At what thickness of a film with (001) faces does the mean nearest-neighbour distance of Ni2Pt (Immm) reach 2.4387 Å within 0.0050 Å? Runs with PET-OMat-S in UPET settle this. Calculations are available only at 3.9, 7.7, 11.6 and 15.5 Å, so the answer must be chosen from these settings.

The first run, at 15.5 Å, gives 2.5370 Å.

A value above the target at the extreme first setting leaves only the settings on one side. Of these, 7.7 Å comes next and yields 2.5101 Å.

The last step went the right way but not far enough, so the next run goes further, to 3.9 Å. It gives 2.4373 Å.

The result is within the tolerance, which ends the search after three runs.

The table below lists all runs described above, in the order in which they were performed.

```
thickness (Å),mean nearest-neighbour distance (Å)
15.5,2.5370
7.7,2.5101
3.9,2.4373
```